We sought the strain along [110] under uniaxial stress at which the minimum direct gap of CdF2 (fluorite) reaches 3.34 eV to within 0.01 eV, using vdW-DF-C09 calculations in SIESTA. Runs are available at -4.5, -3, -1.5 and 0 % and at no other settings.

The search started at 0 %, where the value obtained was 3.44 eV. An extreme setting was used for the first run, and its value exceeded the target. The remaining candidates therefore all lay to one side of it. Moving to -1.5 % gave 3.41 eV. A linear estimate based on the last two runs places the target near -5.0 %. We therefore calculated at -4.5 %, the closest available setting, and obtained 3.34 eV. The result is within the tolerance, and no further runs were needed. In total the search took three runs.